Among 13 crystals of space group Imm2, which one has a Debye temperature of 169.51 K to within 20.00 K? I find out by calculating candidates one by one with MACE-MPA-0, in MACE 0.3.16. I list the candidates with their mean atomic mass, which is known in advance.

| candidate | mean atomic mass (u) |
|---|---|
| Mg3Te2Se | 67.8 |
| Ta2NbCo12Mo | 78.6 |
| HfPtSe2S2 | 99.3 |
| Ga2In3SbAs4 | 90.5 |
| AlIn2As2P | 72.9 |
| Si5Ge4C | 44.3 |
| ZrHfVN3 | 60.4 |
| TaNb3P4 | 72.9 |
| LaYAl2O6 | 37.8 |
| MgZn4O5 | 36.6 |
| TiTaNbC3 | 59.6 |
| AgAu3Bi4O8 | 103.9 |
| Al3P2N | 26.2 |

Earlier results for crystals of space group Imm2 show that those with a higher mean atomic mass mostly have a lower Debye temperature, and I use this to guide the choice. Beginning with ZrHfVN3, I get 551.85 K. That is too high, so I turn to a crystal with a higher mean atomic mass: AgAu3Bi4O8, whose mean atomic mass is 103.9 u. It gives 167.19 K. This is the crystal I was looking for.